# A crystal with a given shear modulus among crystals of the Cu3Au type

Among 12 crystals of the Cu3Au type, one with a shear modulus of 31.2 GPa (tolerance 3.0 GPa) is sought. Each candidate is calculated in turn with PET-OMat-S in UPET.

The table lists the mean nearest-neighbour distance of every candidate, as known from earlier calculations.

```
candidate  mean nearest-neighbour distance (Å)
Fe3Ge                                     2.57
Au3Pd                                     2.90
ScPt3                                     2.83
Ni3Au                                     2.61
Al3Rh                                     2.74
Fe3Ru                                     2.52
Ni3Sn                                     2.63
AgRu3                                     2.75
YAl3                                      3.02
TiNi3                                     2.55
Ti3Au                                     2.88
LaGa3                                     3.17
```

In earlier results for crystals of the Cu3Au type, mean nearest-neighbour distances and shear moduli mostly move in opposite directions, a larger mean nearest-neighbour distance going with a lower shear modulus. This guides the choice. Start with Fe3Ge: 64.4 GPa. Too high, hence ScPt3, with mean nearest-neighbour distance 2.83 Å, which is larger. It gives 82.0 GPa. ScPt3 moves away from the target, so mean nearest-neighbour distance is not the only factor. Continuing. To come down, the search turns to a larger mean nearest-neighbour distance: LaGa3 (mean nearest-neighbour distance 3.17 Å) yields 28.4 GPa. This is the crystal sought. The search took three runs.